Task: find the pressure at which AlBiAsP (Pmm2) has a lattice parameter a of 4.020 Å, give or take 0.003 Å. Each run uses PBEsol in VASP. Bear in mind that the runs are limited to 0, 0.5, 1 and 2 GPa.

We start at 0 GPa. The result is 4.044 Å. The result so far is too high. Physics gives a guide here: pressure usually shortens the lattice parameters. Following it, we choose 1 GPa and obtain 4.015 Å. Somewhere between 0 GPa and 1 GPa the target is reached. The next run, at 0.5 GPa, gives 4.029 Å. Settings 0.5 GPa and 1 GPa sit next to each other. Their results lie either side of 4.020 Å. Neither falls within the tolerance. The best available is 1 GPa, at 4.015 Å. Drawing a line between the two results gives about 0.82 GPa.